The aim is to find the strain along [001] under uniaxial stress at which MgZn4Te4Se (Imm2) has a mean nearest-neighbour distance of 2.594 Å, to within 0.001 Å. Each run uses PET-MAD-S 1.6+D3(BJ) in UPET. Calculations are available only at -2.4, -1.2, 0, +1.2 and +2.4 %.

At 0 %, the starting point, the result is 2.598 Å.

The current result is too high, and stretching a crystal usually moves its atoms apart. This points to -1.2 % as the next setting. The run there gives 2.596 Å.

A straight line through the last two runs reaches the target at about -2.4 %. The nearest available setting is -2.4 %, which gives 2.594 Å.

The search ends here, after three runs. The result is within the tolerance.